Which of these 10 crystals that contain cadmium has a band gap of 0.64 eV, to within 0.05 eV? We find out by calculating candidates one after another with WC in FLEUR. The geometries were taken as relaxed with LDA, a different method from the one used for these results. The mean atomic mass of each candidate is already known and is listed below.

```
candidate   structure  mean atomic mass (u)
Na2Cd3Te4       P-43m                  99.3
CdCoF4         P4/mmm                  41.2
CdAg3          I4/mmm                 109.0
Cd6Te2SeS3       P3m1                  92.1
Cd2SeS         P4/mmm                  84.0
ScCdS2Cl         P2/m                  51.4
Hf4CdSnC2       P-6m2                 121.1
CdHgSeS           R3m                 106.0
AlCdS2Cl         P2/m                  47.8
ZnCdSeS           R3m                  72.2
```

The choice is guided by earlier results for crystals that contain cadmium, where a higher mean atomic mass usually came with a smaller band gap.

Our first run is on CdAg3, which gives 0.00 eV. We fell short, so the next pick has a lower mean atomic mass. That is Cd2SeS, with 84.0 u, giving 0.00 eV. Since the value is too low, we try AlCdS2Cl, which has a lower mean atomic mass of 47.8 u. Result: 1.32 eV. From the last two runs, a linear estimate suggests a mean atomic mass near 66.4 u. ZnCdSeS is closest among the rest at 72.2 u, and it comes out at 1.12 eV. Summary of where the search ended: after four runs, the results and the guiding rule point to a mean atomic mass between 72.2 u and 84.0 u. None of the candidates we have not yet tried sits in that window. For reference, the nearest value we found was 1.12 eV, for ZnCdSeS.